Goal: among 12 crystals that contain selenium, find one with a density of 5.07 g/cm³ within 0.08 g/cm³. The density is computed with MACE-MPA-0+D3(BJ) in MACE for one candidate after another. The mean atomic mass is already known for every candidate and is listed below.

\begin{tabular}{lrr}
\hline
candidate & structure & mean atomic mass (u) \\
\hline
SnSeS & P3m1 & 76.58 \\
Sb2Se2O & P4/nmm & 83.49 \\
La4SeSO12 & C2 & 47.70 \\
WMo3Se8 & Imm2 & 91.95 \\
Cu2Se & Pn-3m & 68.69 \\
Mg2Zn4Se5S & P3m1 & 61.42 \\
ZnCd2Se3 & I-4m2 & 87.85 \\
HfSnSe4 & P-3m1 & 102.18 \\
CdSe2 & Pa-3 & 90.12 \\
ZnCdSe2 & P3m1 & 83.93 \\
In3Sb3Te4SeS4 & Cm & 95.16 \\
BiSbTe2Se & P2\_1/m & 132.98 \\
\hline
\end{tabular}

I picked the candidate using earlier results for crystals that contain selenium, where the density is mostly higher when the mean atomic mass is higher. For Mg2Zn4Se5S, the first candidate, I get 4.37 g/cm³. Below the target, so next comes SnSeS, whose mean atomic mass is higher at 76.58 u. It gives 5.30 g/cm³. A linear estimate from the last two results points to a mean atomic mass near 72.83 u. The closest remaining crystal is Cu2Se, at 68.69 u, which gives 5.01 g/cm³. That matches the target of 5.07 g/cm³, and the search ends after three runs.